Search over biaxial strain in the (001) plane for a target density in Ta2Nb2Si3Ge (Pm)

Our aim was to locate the biaxial strain in the (001) plane at which Ta2Nb2Si3Ge (Pm) has a density of 9.24 g/cm³, allowing a deviation of 0.01 g/cm³, and we did this through a series of PBEsol calculations in GPAW 26.7.0. Only the settings -1.5, -0.75, 0, +0.75 and +1.5 % were available for runs, and no values between them have been computed.

At 0 %, the first calculation returned 9.20 g/cm³. The value obtained so far was too low, and since stretching a crystal usually lowers its density, the search moved to -0.75 %, which gave 9.26 g/cm³. With the neighbouring settings -0.75 % and 0 % bracketing the target of 9.24 g/cm³ but neither result within the tolerance, the search concluded without success. Of the two, -0.75 % came nearest, at 9.26 g/cm³. Linear interpolation between them gives an estimate of about -0.50 %.